### Going through gold-doped crystals to match a change in volume per atom

Here we have 10 gold-doped crystals, and we want the one whose change in volume per atom is 2.2 %, give or take 0.1 %. The change in volume per atom of each candidate gets calculated with PET-OMat-S in UPET, one after the other. From earlier calculations we already know the distance to the site's neighbours of each candidate:

| candidate | crystal structure | defect | mean distance to neighbours (Å) |
|---|---|---|---|
| NiPd5 | P-3m1 | Au-doped, cell of 24 atoms | 2.8014 |
| PbF2 | Pnma | Au-doped, cell of 24 atoms | 2.5552 |
| NiCuSi | half-Heusler | Au-doped, cell of 24 atoms | 2.4569 |
| Ti2MnNiO6 | R3 | Au-doped, cell of 40 atoms | 2.5246 |
| HgCdTe2 | P-4m2 | Au-doped, cell of 32 atoms | 2.7580 |
| Zn2SiO4 | I-42d | Au-doped, cell of 28 atoms | 2.2605 |
| AlPt3 | I4/mcm | Au-doped, cell of 32 atoms | 2.8083 |
| MgFe2SnO6 | R3 | Au-doped, cell of 40 atoms | 2.2593 |
| LiPd2Sn | Heusler | Au-doped, cell of 32 atoms | 2.8039 |
| Cu | fcc | Au-doped, cell of 27 atoms | 2.6202 |

Earlier results for gold-doped crystals show that those with a larger distance to the site's neighbours mostly have a smaller change in volume per atom, so we use that to choose.

The search opens with Au-doped Ti2MnNiO6, with a change in volume per atom of 1.8 %. Below the target. Next is Au-doped NiCuSi, whose distance to the site's neighbours is smaller at 2.4569 Å, giving 2.2 %. Here we have it: this crystal is the one we wanted.